## Target effective hole mass in crystals that contain sulfur

The aim is to find which of 11 crystals that contain sulfur has an effective hole mass of 0.378 mₑ, within 0.020 mₑ. The effective hole mass is calculated for one candidate at a time with r2SCAN in the unnamed code.

The table lists the band gap of each candidate, taken from earlier calculations.

| candidate | band gap (eV) |
|---|---|
| CdS (P6_3mc) | 1.56 |
| Mg6Se5S (R3) | 3.42 |
| NaCuH2S2 (C2) | 2.72 |
| LiNbS3 (R3c) | 1.10 |
| Be3CdTe2S2 (R3m) | 1.81 |
| Zn3Hg3Se2S4 (P3m1) | 0.63 |
| Ga3CuP2S2 (P-4m2) | 1.07 |
| Ag3TeC3S2N3 (Cm) | 2.47 |
| Zn3TeS2 (P3m1) | 0.77 |
| Al2Au2SeS3 (C2) | 2.24 |
| MgNb2S4 (Pnnm) | 0.62 |

Earlier results for crystals that contain sulfur show that those with a larger band gap mostly have a larger effective hole mass. This guides the choice of the next candidate.

The first calculation, for Al2Au2SeS3, yields an effective hole mass of 0.724 mₑ. Above target. Next is Be3CdTe2S2, chosen for its smaller band gap (1.81 eV), with the result 0.373 mₑ. The result matches the target of 0.378 mₑ within the tolerance, so this crystal is the one sought.